To find a band gap of 1.506 eV within 0.200 eV among 15 crystals that contain lutetium, the candidates are calculated one by one with PBE in VASP 6.6.1.

The table below lists the volume per atom of every candidate, taken from earlier calculations.

| candidate | volume per atom (Å³) |
|---|---|
| Lu2SiGeO7 (Pm) | 12.905 |
| La2LuScO6 (P3m1) | 14.531 |
| LuBi2BrO4 (P4/mmm) | 17.477 |
| Lu3Ga5Ni (P-62m) | 18.517 |
| Ba2LuNbO6 (Fm-3m) | 14.986 |
| LuY3N4 (Pm-3m) | 14.421 |
| LuPdGe (P6_3mc) | 19.262 |
| LaLuNb2O8 (I-4) | 13.320 |
| LuAuSn (half-Heusler) | 24.623 |
| LuAlN2 (I4_1/amd) | 11.274 |
| LuRuS2 (R-3m) | 16.745 |
| Sr2LuVO6 (P4/mmm) | 13.565 |
| LuAg2 (I4/mmm) | 20.706 |
| LuY2Ni3Sb3 (P3m1) | 21.144 |
| Cs2LuAuI6 (P4/mmm) | 46.967 |

Within crystals that contain lutetium, earlier results link a larger volume per atom to a smaller value of band gap in most cases. The candidates are chosen accordingly.

Starting with Cs2LuAuI6, the band gap is found to be 0.000 eV. To raise the value, the next candidate is LuAuSn, with a smaller volume per atom of 24.623 Å³. Its result is 0.000 eV. The result lies below the target. The search therefore moves to LuRuS2, whose volume per atom is smaller at 16.745 Å³, and obtains 0.000 eV. Too low a value calls for a smaller volume per atom, so LuAlN2 (11.274 Å³) follows. It gives 1.374 eV. This crystal fulfils the condition, which concludes the search.